Out of 14 crystals of two elements, we look for one with a density of 10.075 g/cm³, within 0.200 g/cm³, and compute the density one candidate at a time with optB88-vdW in SIESTA. For each candidate, the mean atomic mass is already known. Here it is:

| candidate | mean atomic mass (u) |
|---|---|
| LuMg (CsCl type) | 100 |
| FeNi3 (Cu3Au type) | 58 |
| HfO2 (P2_12_12) | 70 |
| FeNi (P4/mmm) | 57 |
| YPb3 (Cu3Au type) | 178 |
| TiGa3 (I4/mmm) | 64 |
| TaAl (P4/mmm) | 104 |
| ZrO2 (I4_1/amd) | 41 |
| NbN (WC type) | 53 |
| Al3Rh (Cu3Au type) | 46 |
| BaTe (rock salt) | 132 |
| FeCl2 (Pnn2) | 42 |
| TaC (rock salt) | 96 |
| MnO (rock salt) | 35 |

Here the mean atomic mass helps us. For crystals of two elements, earlier results show that a higher mean atomic mass mostly means a higher density, so we pick candidates accordingly. We begin with TiGa3 and get 6.597 g/cm³. That lands too low. We choose TaAl, which has a higher mean atomic mass of 104 u, and get 10.196 g/cm³. This crystal meets 10.075 g/cm³, and we need to look no further.